This study searches 13 crystals that contain iodine for a band gap of 1.97 eV within 0.10 eV. Each candidate is evaluated in turn with PBE+D3(BJ) as implemented in GPAW 26.7.0.

Earlier calculations provide the volume per atom for every candidate, as summarised in the following table.

| candidate | volume per atom (Å³) |
|---|---|
| CdPbI4 (P3m1) | 38.4 |
| ZnAl2P2I2 (Fmm2) | 26.6 |
| ZnCd2I6 (P-3m1) | 34.2 |
| TaAsI (P3m1) | 23.4 |
| TaSbI (P3m1) | 25.7 |
| Li2AlGaI8 (I-42m) | 33.8 |
| Bi2IBr (Cm) | 37.1 |
| TaBiI (P3m1) | 26.5 |
| PbI2 (P6_3mc) | 41.9 |
| TaPtAs2I2 (Pm) | 24.9 |
| LiI (rock salt) | 25.2 |
| YI3 (C2/m) | 41.7 |
| AlCuI3Br (Cm) | 29.4 |

For crystals that contain iodine, earlier data suggest that the band gap is mostly larger where the volume per atom is larger, which is used to direct the search.

The first candidate, ZnCd2I6, gives a band gap of 1.78 eV. With the value too low, a larger volume per atom is sought, and Bi2IBr (37.1 Å³) is selected. It returns 0.40 eV. With Bi2IBr, the result diverges from the target despite the rule of thumb, suggesting that factors other than the volume per atom also play a role. The search goes on. With the value too low, a larger volume per atom is sought, and PbI2 (41.9 Å³) is selected. It returns 2.17 eV. The last two results, joined by a straight line, point to a volume per atom of about 41.4 Å³. Among the candidates left, YI3 is nearest, with 41.7 Å³, and gives 2.50 eV. The calculation for YI3 runs against the rule of thumb, moving away from the target, so the volume per atom cannot be the only guide. We continue with the remaining candidates. Since the result lies above the target, the next candidate should have a smaller volume per atom. The choice is CdPbI4 (38.4 Å³), giving 1.91 eV. The result agrees with 1.97 eV within the tolerance, so this crystal is the one sought.